Finding a crystal with a chosen formation energy among crystals that contain vanadium

Among 14 crystals that contain vanadium, we look for one whose formation energy comes to −0.12 eV/atom, allowing 0.03 eV/atom either way. We calculate the formation energy with PBE in GPAW 26.7.0, one crystal at a time.

Earlier calculations give us the mean nearest-neighbour distance of every candidate. These values are collected in the following table.

```
candidate,structure,mean nearest-neighbour distance (Å)
HfVN2,P-6m2,2.15
Ta2VC3,I4/mmm,2.15
Li2NbVS6,R3,2.30
VSi,Cmmm,2.49
HfVAl2Sb2,F222,2.79
NbVAs4,Cm,2.58
TiVSi2,P2_1/m,2.45
V2RuW,Heusler,2.64
ScVSiGe,Pm,2.54
TiVSi2Ge2,F222,2.56
HfVGa4,Pmmm,2.64
ZrVMn,Imma,2.66
VMnAlC,P3m1,2.15
NbVPC,R3m,2.22
```

Let us use what is already known about crystals that contain vanadium. For these crystals, earlier results show that a larger mean nearest-neighbour distance mostly comes with a higher formation energy, and this helps us decide which candidate to try.

Our first choice is V2RuW, and the calculation gives −0.19 eV/atom.

Too low, so next comes ZrVMn with a larger mean nearest-neighbour distance of 2.66 Å, giving −0.20 eV/atom.

Here the rule of thumb fails: ZrVMn takes us away from the target. The mean nearest-neighbour distance is a useful guide, but not the only thing that counts. We go on to the next step. Since the value is too low, a crystal with a larger mean nearest-neighbour distance is chosen next. This is HfVAl2Sb2, with 2.79 Å, and it gives −0.14 eV/atom.

This matches the target of −0.12 eV/atom, so this crystal is the one we were looking for. The search took three runs.